# Finding a target minimum direct gap among crystals that contain arsenic

The task was to find a crystal with a minimum direct gap of 1.24 eV, within 0.07 eV, among 9 crystals that contain arsenic. Calculations used LDA (VWN) in FLEUR, one crystal after another. Before these calculations, the structures were relaxed with LDA.

The mean atomic mass was already known for every candidate. It is listed below.

| candidate | structure | mean atomic mass (u) |
|---|---|---|
| In3AsP2 | P3m1 | 80.22 |
| Al3In2As5 | R3m | 68.52 |
| NiAs2 | C2/c | 69.51 |
| AlAs | Pa-3 | 50.95 |
| Al3AsP2 | P3m1 | 36.30 |
| NaYAsBr | R3m | 66.68 |
| AlAs | zinc blende | 50.95 |
| Al2GaAs3 | I-4m2 | 58.08 |
| Ga3As2P | P3m1 | 65.00 |

We relied on a trend seen in crystals that contain arsenic. Where the mean atomic mass was higher, the minimum direct gap was mostly smaller. The next candidate was picked on that basis.

We started with AlAs (zinc blende). It gave 1.91 eV.

The result was above the target. We chose Ga3As2P, whose mean atomic mass was higher at 65.00 u. It gave 0.81 eV.

Fitting a straight line to the last two results gave a mean atomic mass of about 59.51 u. The next run was on Al2GaAs3, with 58.08 u. The value was 1.22 eV.

This was the one. It met the target of 1.24 eV, and the search ended after three runs.